Finding a crystal with a chosen band gap among crystals that contain magnesium

One at a time, candidates from 15 crystals that contain magnesium are calculated with PBEsol+D3(BJ) in GPAW, until one shows a band gap of 3.1 eV within 0.1 eV. The crystal structures had been relaxed with PBE before these calculations.

Below, each candidate is listed with its mean atomic mass, which is known beforehand.

| candidate | structure | mean atomic mass (u) |
|---|---|---|
| Mg3HgSe2S2 | Cm | 61.9 |
| Mg5Te3Se2 | C2/m | 66.2 |
| Mg3AsP | Cmme | 35.8 |
| Mg3Zn3Hg2Se4S4 | P1 | 69.6 |
| MgZnGa4O8 | F-43m | 35.5 |
| SrMg2P2 | P-3m1 | 39.6 |
| Mg3SbAs | Pmm2 | 53.9 |
| Mg2Cd3Te4S | Cm | 92.8 |
| Ba3CaMg2B3O9F3 | R3 | 35.0 |
| MgZnGeO4 | Imma | 32.3 |
| MgZn3O4 | Amm2 | 35.6 |
| MgSiAs2 | Pna2_1 | 50.6 |
| MgZnF4 | P-42_1m | 27.6 |
| Mg2SiGeO6 | Cm | 24.5 |
| Mg2Cd2TeSe3 | Cm | 79.7 |

Earlier results for crystals that contain magnesium show that those with a higher mean atomic mass mostly have a smaller band gap. This guides the choice of the next candidate. The search starts with Mg2Cd2TeSe3, whose band gap comes out as 0.9 eV. Too low, so SrMg2P2 is tried next, with a lower mean atomic mass of 39.6 u. Its result is 1.4 eV. To bring the value up, a crystal with a lower mean atomic mass is chosen: Mg2SiGeO6, at 24.5 u. It gives 3.1 eV. This is the crystal the search was looking for, found after three runs.